Question: at which biaxial strain in the (0001) plane does the mean nearest-neighbour distance of YB2 (P6/mmm) reach 2.139 Å, within 0.003 Å? Calculations with MACE-MPA-0 in MACE 0.3.16 are used to find out. The available settings are -3.6, -2.4, -1.2 and 0 %, and no others can be run.

Beginning with 0 %, the value comes out at 2.159 Å. Current value too high. As stretching a crystal usually moves its atoms apart, -1.2 % is the setting to try now. It gives 2.141 Å. This meets the target of 2.139 Å. Search ends.